A band gap of 0.8 eV, within 0.1 eV, is wanted from one of 8 crystals of space group I-4m2 that contain selenium. Calculations with PBE in VASP test the candidates one after another.

The table below shows the volume per atom of each candidate, as found in earlier calculations.

```
candidate   volume per atom (Å³)
Zn2Be3Se5                  19.79
Be3TeSe2                   19.15
ZnCd2Se3                   27.60
MgZn2TeSe2                 26.65
Be3Te2Se                   20.92
Cd3Hg2Se5                  30.25
Be3Se2S                    16.39
GaBiTe2Se                  40.97
```

Earlier results for crystals of space group I-4m2 that contain selenium link the two properties: a larger volume per atom usually means a smaller band gap. We use this to choose. First comes Zn2Be3Se5, with a result of 2.4 eV. This lies above the target. We move to a larger volume per atom and pick Cd3Hg2Se5 (30.25 Å³). It gives 0.0 eV. With a straight line through the last two results, we expect the target near a volume per atom of 26.76 Å³. We take MgZn2TeSe2 (26.65 Å³) and get 1.2 eV. A linear estimate from the last two points gives a volume per atom of about 27.85 Å³. Of those left, ZnCd2Se3 comes nearest, with 27.60 Å³. It gives 0.6 eV. After four runs, no crystal reached the target of 0.8 eV. The results and the search rule point to a volume per atom between 26.65 Å³ and 27.60 Å³. None of the untried candidates falls there. The closest was ZnCd2Se3, with 0.6 eV.